The aim is the biaxial strain in the (001) plane giving NiSi (Pnma) a volume per atom of 11.936 Å³, within 0.030 Å³, found by PBEsol calculations in SIESTA. The runs are restricted to 0, +1, +2 and +3 %.

At 0 % the result is 11.861 Å³.

It is known that stretching a crystal usually gives it more volume. As the value obtained so far is too low, +1 % is chosen next and yields 11.989 Å³. The target of 11.936 Å³ lies between the results for the adjacent settings 0 % and +1 %, neither of which is within the tolerance. The search therefore ends without a match. The nearest result, 11.989 Å³, belongs to +1 %, and linear interpolation places the target at about +0.6 %.